This part looks for the pressure that gives Ga2InAsP2 (P3m1) a minimum direct gap of 0.528 eV, within 0.020 eV. All runs use PBEsol in VASP. Calculations are only available at the following settings: 0, 2, 4 and 6 GPa.

At 0 GPa, the first run gives 0.193 eV.

A first run at the outermost setting gave a value that was too low. The only way to go from there is toward the other end, so we tried 4 GPa next and got 0.439 eV.

A straight line through the last two runs reaches the target at about 5.4 GPa. The nearest available setting is 6 GPa, which gives 0.536 eV.

This meets the target of 0.528 eV within the tolerance, so no further runs are needed.